We want to know the pressure for which the lattice parameter a of KCdF3 (cubic perovskite) comes to 4.24 Å within 0.01 Å. Calculations with SevenNet-l3i5+D3(BJ), carried out in SevenNet, will tell us. The set of possible settings is fixed: runs can be made at 0, 3, 6 and 12 GPa, but not at any other value.

Our first run is at 0 GPa, and it comes out at 4.44 Å. Since the value is too high and pressure usually shortens the lattice parameters, there is no need to test settings on the other side. The next run, at 3 GPa, produces 4.37 Å. A straight line through the last two runs reaches the target at about 8.6 GPa. The nearest available setting is 6 GPa, and it gives 4.32 Å. If we draw a straight line through the two most recent results, it meets the target near 10.8 GPa. We therefore run at 12 GPa, the closest setting we can use, and get 4.24 Å. The result is within the accepted tolerance, so we can stop.